This memo tracks a search: for PbTiO3 (P4mm), what biaxial strain in the (001) plane brings the mean nearest-neighbour distance to 2.0101 Å within 0.0020 Å? Each run uses PBEsol in GPAW. The choice is restricted to the settings we can actually run, which are 0, +1.2, +2.4 and +3.6 %.

We start at 0 % and get 1.9960 Å. So far the result is too low. We know that stretching a crystal usually moves its atoms apart, so that points to +1.2 % as the next setting. It gives 2.0090 Å. That is inside the tolerance, so the search stops here after two runs.